**Screening zinc vacancies by defect formation energy**

There are 14 candidates, all zinc vacancies. The goal is a defect formation energy of 4.362 eV, with a tolerance of 0.200 eV. Calculations use r2SCAN in VASP, one crystal at a time. Earlier calculations give the outward shift of the neighbours of each candidate:

```
candidate   crystal structure                                      defect  mean outward shift of neighbours (Å)
Mg3ZnO4                 Pm-3m                Zn vacancy, cell of 31 atoms                                 0.135
Na2Zn2O3               P2_1/c                Zn vacancy, cell of 27 atoms                                 0.282
MgZn3O4                  P3m1  Zn vacancy (site 1 of 3), cell of 31 atoms                                 0.181
K4ZnP2                   R-3m                Zn vacancy, cell of 27 atoms                                −1.005
CaZnF4                 I4_1/a                Zn vacancy, cell of 23 atoms                                 0.447
Zn3Cd3SeS5                 Cm  Zn vacancy (site 1 of 3), cell of 23 atoms                                 0.062
Zn2Sn3O8               P6_3mc  Zn vacancy (4-fold site), cell of 25 atoms                                 0.124
Zn4Si3GeN8                 P1  Zn vacancy (site 1 of 4), cell of 31 atoms                                 0.125
Zn5Cd                   P-6m2  Zn vacancy (site 2 of 3), cell of 23 atoms                                −0.076
Zn2CdS3                  P3m1  Zn vacancy (site 1 of 2), cell of 23 atoms                                −0.025
TiZn                CsCl type                Zn vacancy, cell of 31 atoms                                −0.119
ZnHgSeS                   R3m                Zn vacancy, cell of 27 atoms                                 0.041
MgZnO2                   P3m1                Zn vacancy, cell of 35 atoms                                 0.236
MgZnTe2                   R3m  Zn vacancy (site 1 of 2), cell of 31 atoms                                −0.025
```

Earlier results cover zinc vacancies. In these, the defect formation energy is mostly higher where the outward shift of the neighbours is larger. The search uses this as a guide.

Candidate one is the Zn vacancy in CaZnF4. Result: 9.234 eV.

The result exceeds the target. So the search moves to a smaller outward shift of the neighbours, picking the Zn vacancy in Zn5Cd (−0.076 Å). The result is 0.211 eV.

Linear estimate for the outward shift of the neighbours: about 0.165 Å. Nearest remaining candidate: the Zn vacancy in MgZn3O4, at 0.181 Å. Result: 6.138 eV.

A straight line through the last two results puts the target at an outward shift of the neighbours of about 0.104 Å. Of the remaining candidates, the Zn vacancy in Zn2Sn3O8 comes nearest, at 0.124 Å. It gives 6.098 eV.

That is too high. The next candidate has a smaller outward shift of the neighbours: the Zn vacancy in Zn2CdS3, at −0.025 Å. It gives 4.500 eV.

The result matches 4.362 eV. This crystal is the answer.